**Searching crystals of space group I4/mmm for a chosen bulk modulus**

Here are 9 crystals of space group I4/mmm. We want one whose bulk modulus comes to 223.30 GPa, within 7.00 GPa. Candidates are calculated one after another with HSE06 in the unnamed code.

The volume per atom of every candidate is known from previous calculations. Here they are.

| candidate | volume per atom (Å³) |
|---|---|
| Ti2N2O | 13.92 |
| V7Co | 12.49 |
| Tl4Bi3Sb | 31.08 |
| Hf3C2N | 12.19 |
| InNi3 | 12.63 |
| NbGe2 | 16.07 |
| AlAg2 | 16.61 |
| InNiSn | 19.27 |
| Ti3VC4 | 9.60 |

In earlier results for crystals of space group I4/mmm, those with a larger volume per atom mostly had a lower bulk modulus. This rule shapes which candidate comes next.

The first calculation is for InNi3. It yields 165.98 GPa.

The result falls short. We turn to a crystal with a smaller volume per atom: Ti3VC4, at 9.60 Å³. Its result is 294.02 GPa.

Drawing a straight line through the last two results suggests a volume per atom of about 11.27 Å³. Next is Hf3C2N, which comes nearest with 12.19 Å³. It returns 261.32 GPa.

The result is too high. The next pick is V7Co, with a larger volume per atom of 12.49 Å³. It returns 220.99 GPa.

It lies within the tolerance, so this is the crystal that was sought. The search took four runs.